Our goal: tune the biaxial strain in the (001) plane until the strain normal to the plane of SiGeO4 (I4_1md) comes to -0.7 %, to within 0.1 %. Each run is a rigid-ion Morse calculation done in LAMMPS. The list of possible settings is short: -1, -0.5, +0.5 and +1 %. Nothing outside that list can be run.

A first run at +0.5 % gives -0.3 %. Here the physics tells us where to go: a crystal that is stretched in a plane usually gets thinner across it. Our value is too high, so we step to +1 % and get -0.7 %. This is close enough to -0.7 %, and we can stop after two runs.